Among 14 crystals of space group I4/mmm that contain molybdenum, we searched for one with a formation energy of -0.0899 eV/atom, within 0.0200 eV/atom, calculating one candidate at a time with UPET at the PET-MAD-S 1.6 level. For each candidate, the table below gives the mean nearest-neighbour distance obtained in earlier calculations.

| candidate | mean nearest-neighbour distance (Å) |
|---|---|
| WMo2 | 2.74 |
| TiMo2 | 2.71 |
| Ti3MoC4 | 2.16 |
| MoN | 2.09 |
| Ta2Mo5 | 2.74 |
| Al3Mo | 2.66 |
| Zr2NbMo2C5 | 2.21 |
| Al3Mo2 | 2.58 |
| Nb4WMo3 | 2.79 |
| Al2Mo | 2.68 |
| Ta2NbMo2C5 | 2.18 |
| Ru2Mo | 2.68 |
| NbMo2 | 2.75 |
| MoSi2 | 2.57 |

In earlier results for crystals of space group I4/mmm that contain molybdenum, crystals with a larger mean nearest-neighbour distance mostly had a higher formation energy as well, which guides the selection here.

1. For the first candidate, Al3Mo2, the calculation gives -0.1218 eV/atom.
2. As the result is too low, Al3Mo was taken next because of its larger mean nearest-neighbour distance, 2.66 Å, and it gives -0.3209 eV/atom.
3. The value for Al3Mo departs further from the target, against the expected trend, so the mean nearest-neighbour distance is evidently not the only factor. With the result below the target, we turned to Nb4WMo3, whose mean nearest-neighbour distance of 2.79 Å is larger, and found -0.0677 eV/atom.
4. On a linear estimate from the two most recent results, the target corresponds to a mean nearest-neighbour distance near 2.78 Å. The closest remaining candidate is NbMo2, at 2.75 Å. Its result is -0.0798 eV/atom.

The search therefore ends with this crystal, which is the one that was sought.